We look for a crystal with an effective hole mass of 0.67 mₑ, within 0.03 mₑ, among 9 crystals of two elements. Candidates are calculated one at a time with GLLB-SC, using GPAW. The crystal structures had been relaxed with PBE before these calculations were run. The following table gives the band gap of the candidates, based on earlier calculations.

```
candidate           band gap (eV)
B6As (R-3m)                 3.659
GaP (wurtzite)              2.142
B6Sb (R-3m)                 2.878
GeO2 (Pbcn)                 3.265
SiGe (zinc blende)          1.028
SnC (wurtzite)              1.193
Ga2Se3 (Cc)                 2.007
B6P (R-3m)                  3.575
Y2O3 (P-3m1)                7.512
```

In earlier results for crystals of two elements, the band gap and the effective hole mass mostly rise together, so that a larger band gap tends to mean a larger effective hole mass. The candidates are picked with this in mind.

A first calculation for Ga2Se3 gives an effective hole mass of 0.41 mₑ. The result is below the target. We therefore move to a crystal with a larger band gap, namely B6As (3.659 eV), which gives 0.65 mₑ. That value is close enough to 0.67 mₑ, so this crystal is the one sought, found after two runs.